This example asks at which pressure the volume per atom of La4SeS3O4 (Cm) equals 19.3 Å³, to within 0.1 Å³. We answer it by calculations in UPET 0.3.1 with PET-MAD-S 1.6. Calculations are available only at the following settings: 0, 2, 4 and 6 GPa.

We start at 6 GPa and obtain 18.6 Å³. The value so far is too low. Since pressure lowers the volume per atom, the next setting should lie on the side this indicates, so we try 2 GPa. It gives 19.3 Å³. The result lies within the tolerance, so no further runs are needed.